To determine the biaxial strain in the (0001) plane at which W4SeS7 (R3m) attains a strain normal to the plane of -0.591 %, within 0.060 %, a series of SevenNet-l3i5+D3(BJ) calculations was carried out in SevenNet 0.13.0. Calculations are available only at -1, -0.5, +0.5 and +1 %, so the search is confined to these settings.

The value obtained at -0.5 %, the starting point, is 0.318 %. Because a crystal that is stretched in a plane usually gets thinner across it, a result that is too high points to the side of the range where +0.5 % lies, and the run at that setting gave -0.313 %. From the last two runs, a linear estimate puts the target at roughly +0.94 %. The closest setting that can be used is +1 %, where the value is -0.626 %. This lies within the tolerance, and the search ended there.